A minimum direct gap of 2.98 eV, within 0.09 eV, is wanted from one of 9 crystals that contain tellurium. Calculations with PBEsol in VASP test the candidates one after another. The geometries come from an earlier relaxation with PBE.

The table gives the known mean atomic mass of each candidate.

```
candidate      structure  mean atomic mass (u)
KScTeS               R3m                  60.9
GeSn2Te2Se          P3m1                 107.4
TeO2          P2_12_12_1                  53.2
GeSnTeS               Cm                  87.8
Sc2Ge3Te3Se3        C2/m                  84.3
Ga4Au4TeSe6S        Amm2                 106.3
Y6TeO12              R-3                  44.9
MgZn2Te3            Pmm2                  89.6
Cd3TeSeS            Imm2                  96.0
```

For crystals that contain tellurium, earlier results show that a higher mean atomic mass mostly goes with a smaller minimum direct gap. This guides the choice.

1. The first candidate is MgZn2Te3. Its minimum direct gap comes out as 1.25 eV.
2. Since the value is too low, the next candidate has a lower mean atomic mass. That is TeO2, with 53.2 u. Its result is 3.02 eV.

That matches the target of 2.98 eV. The search ends here.